For GaSb (zinc blende), I searched for the pressure that gives a mean nearest-neighbour distance of 2.631 Å, within 0.003 Å. The runs used PBEsol in Quantum ESPRESSO. The settings available to me are 0, 1, 2, 3 and 4 GPa, and nothing in between.

I started at 0 GPa. That gives 2.645 Å. The current value is too high. The relevant fact here is that pressure usually brings the atoms closer together. Following it, the next setting is 2 GPa. That run gives 2.614 Å. A straight line through the last two runs reaches the target at about 0.9 GPa. The nearest available setting is 1 GPa, which gives 2.629 Å. That is close enough to the target of 2.631 Å, and I stopped there.